Tuning the strain normal to the plane of GaAlP2 (P-4m2) by biaxial strain in the (001) plane

The aim here is a strain normal to the plane of 0.45 % for GaAlP2 (P-4m2), accurate to 0.09 %, and the setting to vary is the biaxial strain in the (001) plane. All runs use PBE in VASP 6.6.1. We should keep in mind that runs can only be made at the following settings: -1, -0.5, +0.5 and +1 %.

We begin at +0.5 % and obtain −0.44 %.

The value so far is too low. Since a crystal that is stretched in a plane usually gets thinner across it, the next setting should lie on the side this indicates, and so we take −1 %, which gives 0.91 %.

A linear estimate from the last two runs puts the target at roughly −0.49 %. The nearest setting is −0.5 %, which gives 0.46 %.

The result is close enough to the target of 0.45 %, and no further runs are needed.